This search seeks the biaxial strain in the (001) plane for which the volume per atom of TaAl2W3Mo2 (C2) equals 15.729 Å³ within 0.020 Å³. All runs are PET-OMat-S calculations in UPET 0.3.1. Only the settings -1.5, -1, -0.5 and 0 % are available for calculation.

At 0 %, the first run yields 15.856 Å³. The search has so far given a value that is too high. We used the fact that stretching a crystal usually gives it more volume to choose the next setting. That setting is -1 %. The result is 15.626 Å³. A straight line through the last two runs reaches the target at about -0.55 %. The nearest available setting is -0.5 %, which gives 15.741 Å³. The target is met within the tolerance. The search ends with this run.